Search over shear strain between [001] and [100] for a set maximum zone-centre phonon frequency without LO shift in NiRu (P4/mmm)

This brief seeks the shear strain between [001] and [100] that brings the maximum zone-centre phonon frequency without LO shift of NiRu (P4/mmm) to 267.6 cm⁻¹ within 0.8 cm⁻¹, using PET-OMAD-S in UPET. Runs can be performed only at 0, +1.5, +3 and +4.5 %.

A first run at 0 % yields 251.3 cm⁻¹. The search began at one end of the range, where the value came out too low. Moving to the only side left, +1.5 % gives 253.8 cm⁻¹. The last step went the right way but not far enough, so the next run is at +3 %. It gives 259.5 cm⁻¹. A straight line through the last two runs reaches the target at about +5.1 %. The nearest available setting is +4.5 %, which gives 267.2 cm⁻¹. That is close enough to 267.6 cm⁻¹, and the search finishes here.